The volume per atom of GaPN2O (Cm) as a function of the biaxial strain in the (001) plane

This search aims to find the biaxial strain in the (001) plane at which GaPN2O (Cm) attains a volume per atom of 12.1 Å³, to within 0.1 Å³, using PBEsol calculations in VASP 6.6.1. Because the runs could be performed only at -3, -1.5, 0, +1.5 and +3 %, the search for the wanted value is restricted to these settings.

The first run, at 0 %, gives 11.8 Å³. The value so far was too low. Because stretching a crystal usually gives it more volume, the next run used +3 %, which gave 12.4 Å³. A linear estimate from the last two runs points to about +1.5 %, so we run at +1.5 %, the closest available setting, and obtain 12.1 Å³. The result falls within the tolerance, which ends the search after three runs.